### Pressure as a control parameter for the minimum direct gap of GaN (wurtzite)

This section determines which pressure brings the minimum direct gap of GaN (wurtzite) to 3.09 eV within 0.02 eV, using GLLB-SC in GPAW 26.7.0. The structures were taken from an earlier relaxation with PBE. Calculations are available only at 0, 2.5, 5, 7.5 and 10 GPa.

The initial run is made at 0 GPa and gives 2.90 eV. A value that is too low at the extreme setting of the range leaves only one direction open. The search continued with 5 GPa and obtained 3.15 eV.

With the target bracketed by 0 GPa and 5 GPa, the next calculation uses 2.5 GPa, yielding 3.04 eV. The neighbouring settings 2.5 GPa and 5 GPa give results on either side of 3.09 eV, both outside the tolerance. No setting in the search satisfies it. The best available is 2.5 GPa, with 3.04 eV, while a linear estimate puts the target at about 3.6 GPa.